The question addressed was which of 17 films that contain selenium would have an ionisation energy of 4.96 eV with a tolerance of 0.06 eV. Calculations with r2SCAN in VASP 6.6.1 were performed on one candidate at a time. Previously calculated values of the band gap for the candidates were as follows.

```json
[
  {"candidate": "MgZnSeS(11-20)", "crystal structure": "P3m1", "film": "6.0 Å", "band gap (eV)": 3.224},
  {"candidate": "Ge2TeSe(010)", "crystal structure": "Cm", "film": "8.1 Å", "band gap (eV)": 0.975},
  {"candidate": "Cd3TeSe2(110)", "crystal structure": "Cmc2_1", "film": "8.7 Å", "band gap (eV)": 1.923},
  {"candidate": "ZnBeCdSe3(11-20)", "crystal structure": "P3m1", "film": "4.0 Å", "band gap (eV)": 2.959},
  {"candidate": "SnPb2Se3(100)", "crystal structure": "I4/mmm", "film": "4.3 Å", "band gap (eV)": 1.605},
  {"candidate": "Cu2GeSe3(010)", "crystal structure": "Cc", "film": "11.9 Å", "band gap (eV)": 0.311},
  {"candidate": "Pb2SeS(100)", "crystal structure": "Pmn2_1", "film": "8.6 Å", "band gap (eV)": 1.417},
  {"candidate": "LiGaSe2(110)", "crystal structure": "I-42d", "film": "4.2 Å", "band gap (eV)": 3.001},
  {"candidate": "RbBSe3(001)", "crystal structure": "P2_1/c", "film": "5.9 Å", "band gap (eV)": 1.873},
  {"candidate": "Hg3Te2Se(100)", "crystal structure": "I-4m2", "film": "6.8 Å", "band gap (eV)": 0.801},
  {"candidate": "Ca2TeSe(11-20)", "crystal structure": "R3m", "film": "9.5 Å", "band gap (eV)": 2.911},
  {"candidate": "RuSe2(001)", "crystal structure": "Pa-3", "film": "9.0 Å", "band gap (eV)": 0.829},
  {"candidate": "ZnCdSeS(11-20)", "crystal structure": "R3m", "film": "8.0 Å", "band gap (eV)": 2.148},
  {"candidate": "BeCd4Te3Se2(010)", "crystal structure": "Cm", "film": "8.6 Å", "band gap (eV)": 2.016},
  {"candidate": "Cd5Se4S(100)", "crystal structure": "Imm2", "film": "4.3 Å", "band gap (eV)": 2.328},
  {"candidate": "ZnCd2SeS2(100)", "crystal structure": "I-4m2", "film": "6.1 Å", "band gap (eV)": 1.938},
  {"candidate": "Cd2TeSe(100)", "crystal structure": "Pmn2_1", "film": "4.5 Å", "band gap (eV)": 2.334}
]
```

Among films that contain selenium, a larger band gap had been found mostly to go with a higher ionisation energy in earlier results. The search made use of this trend.

Cd5Se4S(100) was calculated first, and its ionisation energy was found to be 6.03 eV. The value lay above the target, so the search moved to a smaller band gap. For Hg3Te2Se(100), with 0.801 eV, the calculation gave 5.16 eV. By a linear estimate from the two latest results, the target corresponds to a band gap of about 0.450 eV. The closest remaining candidate, Cu2GeSe3(010) at 0.311 eV, yielded 4.91 eV. The crystal was therefore the one sought, and the search concluded.